The aim is to find a crystal among 13 crystals that contain gallium whose minimum direct gap is 1.54 eV, accurate to 0.10 eV. Candidates are run one at a time with PBEsol in the unnamed plane-wave code.

Earlier calculations provide the mean nearest-neighbour distance for every candidate, shown here.

| candidate | mean nearest-neighbour distance (Å) |
|---|---|
| AlGa4InAs6 (Cm) | 2.461 |
| Al2GaN3 (Cmc2_1) | 1.899 |
| Ga3InO6 (Cm) | 1.880 |
| Ga7As5P2 (R3m) | 2.407 |
| GaInS3 (R3c) | 2.417 |
| AlGaIn2O6 (Cm) | 1.935 |
| Ga3AsP2 (P3m1) | 2.368 |
| Al5GaP6 (P3m1) | 2.366 |
| Al5Ga3As4P4 (Cm) | 2.361 |
| GaPb2SbO6 (P4/mmm) | 2.107 |
| AlGa3P4 (Amm2) | 2.358 |
| La2ScGaO6 (P2_1/c) | 2.081 |
| ScGa2BN4 (Cm) | 1.768 |

In earlier work on crystals that contain gallium, the minimum direct gap has generally been smaller where the mean nearest-neighbour distance is larger, so we pick candidates with that in mind. We start with ScGa2BN4, which gives 2.18 eV. This is above the target, so we move to a crystal with a larger mean nearest-neighbour distance, namely Al2GaN3 (1.899 Å), which gives 3.29 eV. For Al2GaN3, the result moves away from the target, which the rule of thumb did not lead us to expect. Other factors besides the mean nearest-neighbour distance must play a part, so the search goes on. Since the value is too high, a crystal with a larger mean nearest-neighbour distance comes next. That is AlGa3P4, at 2.358 Å, and it yields 1.49 eV. This is the crystal we were looking for, so the search ends here.